At which biaxial strain in the (111) plane does CdSe (zinc blende) reach an in-plane stress of -0.56 GPa, within 0.10 GPa? Runs with PBE+D4 in CP2K answer this. The grid of settings is fixed at -1.5, -0.75, +0.75 and +1.5 %, so every run has to use one of these.

First run at +1.5 % gives 1.18 GPa.

Current result: too high. Because more stretching needs more tensile stress, -0.75 % is the setting to try next. The run gives -0.61 GPa. The target is met within tolerance after two runs. No further runs.